### Finding the biaxial strain in the (0001) plane at which SnS2 (CdI2 type) reaches a set band gap

At which biaxial strain in the (0001) plane does the band gap of SnS2 (CdI2 type) reach 0.98 eV, within 0.02 eV? I answer this with PBEsol+D3 calculations in GPAW. The workflow only runs at a fixed set of settings, so I can choose among 0, +1, +2 and +3 % and no other values.

Starting at 0 %, I get 1.09 eV.
Because the first run, at the end of the range, gave a value that was too high, I could only move in one direction. I chose +1 % and obtained 0.97 eV.
With that, the target is met and no further runs are needed.